Which of 11 crystals of two elements reaches a mean nearest-neighbour distance of 1.99 Å within 0.04 Å? We answer this by calculating each candidate in turn with SevenNet-0 in SevenNet 0.13.0.

We start from the mean atomic mass, which the table gives for each candidate.

```
candidate           mean atomic mass (u)
Nb3Os (Pm-3n)                      117.2
AgW (CsCl type)                    145.9
Al2Ru (I4/mmm)                      51.7
WGe2 (I4/mmm)                      109.7
SiO2 (fluorite)                     20.0
Si7Sn (P-4m2)                       39.4
Ge3C2 (Imm2)                        48.4
PtS (P4_2/mmc)                     113.6
InBi (zinc blende)                 161.9
LaTe (rock salt)                   133.3
Nb3N5 (Cmcm)                        43.6
```

The choice follows a trend in earlier results for crystals of two elements: a higher mean atomic mass usually comes with a larger mean nearest-neighbour distance. Our first calculation, on LaTe, returns 3.24 Å. Too high. The next candidate, SiO2, has a lower mean atomic mass (20.0 u) and yields 1.98 Å. This crystal meets 1.99 Å, and the search concludes.